### A search of crystals with the hcp structure for a given maximum zone-centre phonon frequency without LO shift

Among 10 crystals with the hcp structure, which has a maximum zone-centre phonon frequency without LO shift of 109 cm⁻¹, within 6 cm⁻¹? We calculate the maximum zone-centre phonon frequency without LO shift for one candidate after another with optB88-vdW in VASP 6.6.1. From earlier calculations, the candidates have the following volume per atom:

| candidate | volume per atom (Å³) |
|---|---|
| Co | 10.712 |
| Al | 16.883 |
| Ru | 13.797 |
| Ir | 14.730 |
| Tc | 14.422 |
| Ag | 17.603 |
| In | 27.707 |
| Os | 14.409 |
| Ti | 17.021 |
| Sn | 27.989 |

In earlier results for crystals with the hcp structure, crystals with a larger volume per atom mostly have a lower maximum zone-centre phonon frequency without LO shift. This rule, which applies to crystals with the hcp structure, directs the search.

A first calculation, for Ru, yields a maximum zone-centre phonon frequency without LO shift of 254 cm⁻¹. This result is too high. A crystal with a larger volume per atom is tried next. That is In, with a volume per atom of 27.707 Å³. It gives 109 cm⁻¹. This is the required crystal. The search took two runs.